The search is for a crystal among 11 films that contain zinc whose ionisation energy is 6.45 eV, within 0.06 eV. Candidates are calculated one at a time with PBEsol in VASP.

For each candidate the band gap is already known from earlier work of this kind and appears in the table that follows.

| candidate | crystal structure | film | band gap (eV) |
|---|---|---|---|
| ZnSiP2(11-20) | R3m | 3.8 Å | 1.512 |
| Zn2SeS(10-10) | P6_3mc | 16.8 Å | 1.499 |
| MgZn2HgS4(11-20) | P3m1 | 3.9 Å | 2.447 |
| ZnBeO2(110) | I-42d | 9.0 Å | 2.724 |
| Zn2Cd2TeS3(11-20) | P3m1 | 8.1 Å | 1.538 |
| Zn5TeSe3S(010) | Imm2 | 4.0 Å | 1.944 |
| ZnBe3O4(110) | Amm2 | 5.1 Å | 2.965 |
| ZnInAgTe3(010) | Cm | 8.9 Å | 1.183 |
| LaZnSbO(100) | P4/nmm | 4.2 Å | 0.535 |
| ZnHg2Te2S(010) | Imm2 | 6.6 Å | 0.541 |
| Mg3Zn2O5(110) | – | 7 Å, Zn at the surface | 0.941 |

Among films that contain zinc, a larger band gap has mostly gone together with a higher ionisation energy in earlier results, and the choice of candidates follows this trend.

ZnBeO2(110) is taken first, with a result of 6.38 eV. Too low a result calls for a larger band gap. The choice falls on ZnBe3O4(110), whose band gap is 2.965 eV, and it gives 6.42 eV. This crystal meets the target, and the search ends after two runs.